**Which of the crystals that contain antimony has the wanted effective hole mass**

Target: an effective hole mass of 1.17 mₑ, within 0.06 mₑ. Candidates: 13 crystals that contain antimony. Each is calculated in turn with rev-vdW-DF2, using VASP.

Known minimum direct gaps of the candidates, from earlier calculations:

```
candidate,structure,minimum direct gap (eV)
Sn2SbS2Br3,Cmc2_1,0.873
ScSb3Te2Se4,Cm,0.794
GeBi3SbTe7,P3m1,0.317
ScSnSbTe4,R3m,0.495
SbSBr,Pnma,1.759
AlB3SbN3,Imm2,1.755
GeBiSbTe4,P2_1/m,0.361
BiSbTeSe2,P2/m,0.327
Ge2Bi3SbTe8,Pm,0.443
Sb4Te3S3,Cm,0.567
B2SbN3,P6_3/mcm,0.584
Sc2GeSb2Se7,P-3m1,0.466
Mg2Sb2O5,P-3m1,1.565
```

For crystals that contain antimony, a larger minimum direct gap has mostly gone with a larger effective hole mass in earlier results, and the choice follows this.

1. BiSbTeSe2 is calculated first and gives 0.15 mₑ.
2. To raise the result, the next crystal has a larger minimum direct gap: Mg2Sb2O5, 1.565 eV, giving 1.52 mₑ.
3. Too high, so next a crystal with a smaller minimum direct gap: Sn2SbS2Br3, at 0.873 eV. It gives 1.90 mₑ.
4. Sn2SbS2Br3 moved the result away from the target, against the rule of thumb. So minimum direct gap is not all that counts. The search continues. To lower the result, the next crystal has a smaller minimum direct gap: GeBiSbTe4, 0.361 eV, giving 0.07 mₑ.
5. Drawing a straight line through the last two results gives a minimum direct gap of about 0.669 eV. The closest remaining crystal is B2SbN3, at 0.584 eV, with 1.17 mₑ.

This is the crystal sought, and the search stops here after five runs.